Which biaxial strain in the (001) plane gives GeBr4 (P-43m) the right density

We want to find the biaxial strain in the (001) plane at which GeBr4 (P-43m) has a density of 3.624 g/cm³, give or take 0.010 g/cm³. To get there, we run rev-vdW-DF2 in VASP 6.6.1. The runs are limited to 0, +1.5, +3 and +4.5 %, with nothing in between.

Our first run is at 0 %, and it comes out at 3.715 g/cm³. We know that stretching a crystal usually lowers its density. With the current value too high, the sensible next step is +1.5 %, and that gives 3.625 g/cm³. That lands inside the tolerance around the target of 3.624 g/cm³, so we stop.